## Finding a crystal with a given minimum optical phonon frequency among crystals that contain niobium

rev-vdW-DF2 calculations in CP2K, done one candidate at a time, are used to find which of 15 crystals that contain niobium has a minimum optical phonon frequency within 8 cm⁻¹ of 142 cm⁻¹.

From earlier calculations we already know the bulk modulus of every candidate, as the following table shows.

| candidate | structure | bulk modulus (GPa) |
|---|---|---|
| NbN | WC type | 319.7 |
| ScNbN2Cl2 | P-6m2 | 57.4 |
| NbAs | I4_1md | 161.0 |
| TiNbCN | P4/mmm | 297.9 |
| NbWMo2S8 | Pmm2 | 64.0 |
| TaNbS4 | P-6m2 | 59.0 |
| NbMoS4 | Cm | 57.2 |
| ScNbBr2N2 | P-6m2 | 56.6 |
| Ta3Nb | Fm-3m | 191.1 |
| NbMoSe3S | P3m1 | 49.8 |
| TaNbN | P4/nmm | 263.4 |
| NbS2 | CdI2 type | 49.9 |
| TaNbP2 | Imm2 | 198.6 |
| HfNbS4 | P2/m | 46.6 |
| TaNbW2 | F-43m | 248.1 |

We can use a trend from earlier results for crystals that contain niobium: those with a higher bulk modulus mostly show a higher minimum optical phonon frequency. TaNbS4 is the first candidate. Its result is 28 cm⁻¹. The result lies below the target, so we pick NbAs, whose bulk modulus of 161.0 GPa is higher. Its result is 144 cm⁻¹. This crystal meets the target within the tolerance, and no further candidates need to be checked.